To find out at which strain along [001] under uniaxial stress the density of TaW3C2N2 (Cm) equals 15.380 g/cm³ to within 0.010 g/cm³, a series of PET-MAD-S 1.6 calculations was run in UPET. Only the settings -1.6, -0.8, 0, +0.8 and +1.6 % were available for the runs.

The first run, at +0.8 %, gives 15.441 g/cm³. It is known that stretching a crystal usually lowers its density. As the current value was too high, this pointed towards +1.6 %, and that run returned 15.380 g/cm³. This meets the target: at +1.6 % the result is 15.380 g/cm³, after two runs in total.